### Search among films that contain phosphorus for a target electron affinity

The target is an electron affinity of 3.5 eV, within 0.1 eV. The candidates are 10 films that contain phosphorus. Each run uses PBE in GPAW on one candidate. The crystal structures had been relaxed with PBEsol before these calculations.

Previous calculations provide the band gap of all candidates. The table below lists them.

```
candidate           crystal structure                     film  band gap (eV)
Ga2InAsP2(010)                   Imm2                   12.0 Å          0.646
AlGa2P3(100)                     Imm2                    7.7 Å          1.312
Al2Ga2AsP2Cl3(100)                  –  10 Å, As at the surface          1.343
GaIn2AsP2(010)                   Imm2                   12.3 Å          0.966
Al2In3As2P3(010)                   Cm                    4.1 Å          1.876
AlP(110)                  zinc blende                    7.7 Å          1.425
GaInAsP(11-20)                    R3m                    8.1 Å          1.232
Mg3P2(11-20)                    P-3m1                    6.2 Å          0.705
Al7As5P2(110)                       –   14 Å, P at the surface          0.796
AlGa2AsP2(010)                     Cm                    3.9 Å          1.881
```

The choice of candidates is guided by earlier results. For films that contain phosphorus, those with a larger band gap mostly have a smaller electron affinity.

A first calculation for GaInAsP(11-20) yields an electron affinity of 3.9 eV. This is above the target. The next crystal is Al2In3As2P3(010), whose band gap of 1.876 eV is larger. It gives 3.5 eV. The tolerance is met. The search ends after two runs.